## Identification of a crystal with a specified minimum direct gap among crystals that contain zinc

Calculations with HSE06 in VASP were run one candidate at a time to find which of 10 crystals that contain zinc gives a minimum direct gap of 3.534 eV within 0.090 eV. The crystal structures had been relaxed with r2SCAN beforehand. The candidates and their known mean atomic mass were as follows.

<table>
<tr><th>candidate</th><th>mean atomic mass (u)</th></tr>
<tr><td>TiZnCu2Se4 (I-42m)</td><td>70</td></tr>
<tr><td>ZnCdSeS (Pmm2)</td><td>72</td></tr>
<tr><td>ZnAlGaO4 (Imma)</td><td>32</td></tr>
<tr><td>Cu2ZnSnS4 (I-42m)</td><td>55</td></tr>
<tr><td>ZnCdHgS3 (Imm2)</td><td>79</td></tr>
<tr><td>MgZnCd2Se4 (R3m)</td><td>79</td></tr>
<tr><td>Zn3CdS4 (Pmm2)</td><td>55</td></tr>
<tr><td>Zn2HgS3 (R3m)</td><td>71</td></tr>
<tr><td>MgZn3S4 (P3m1)</td><td>44</td></tr>
<tr><td>ZnHgSe2 (R3m)</td><td>106</td></tr>
</table>

Previous results for crystals that contain zinc had shown that a higher mean atomic mass was mostly accompanied by a smaller minimum direct gap, and the next pick was based on this.

Run one was done for ZnHgSe2 and gave 0.736 eV. Since the value fell short of the target, Cu2ZnSnS4 was chosen for its lower mean atomic mass of 55 u. The result was 1.195 eV. Too low. The next candidate, ZnAlGaO4, had a lower mean atomic mass (32 u) and gave 5.188 eV. Drawing a straight line through the last two points gave a mean atomic mass of about 42 u. MgZn3S4, with 44 u, was nearest among those left and yielded 3.520 eV. The requirement was met, and no further crystals were examined.